## Pressure as a control parameter for the minimum direct gap of Ba2SnO4 (I4/mmm)

This section describes a search for the pressure that brings the minimum direct gap of Ba2SnO4 (I4/mmm) to 2.69 eV, with a tolerance of 0.01 eV. All runs use PBEsol in CP2K 2026.2. The available settings are limited to 0, 1.5, 3 and 4.5 GPa, and no runs are possible at other values.

At 0 GPa, a value of 2.50 eV is obtained in the first run.

Because the first run was placed at the end of the available range and its value was too low, the search is restricted to the settings on one side. The next run uses 1.5 GPa, and 2.60 eV is obtained.

From a linear estimate based on the last two results, the target is expected near 2.8 GPa. The closest setting that can be used is 3 GPa, where 2.70 eV is obtained.

The target is thereby met within the tolerance, so no further runs are made.